The question is at which biaxial strain in the (0001) plane the density of MoN (P6_3mc) reaches 9.13 g/cm³, within 0.01 g/cm³. We answer it with PBE calculations in Quantum ESPRESSO. Only the settings -0.75, 0, +0.75 and +1.5 % can be used here, so any value in between has to be judged from these runs.

A first calculation at +1.5 % returns 8.84 g/cm³. At this point the result is too low. It is known that stretching a crystal usually lowers its density. Following that, the next run uses +0.75 %, and the value there is 8.94 g/cm³. From a linear estimate through the last two points, the target should be reached at roughly -0.68 %. Running at the nearest setting, -0.75 %, gives 9.13 g/cm³. That meets the target within the tolerance, which ends the search after three runs.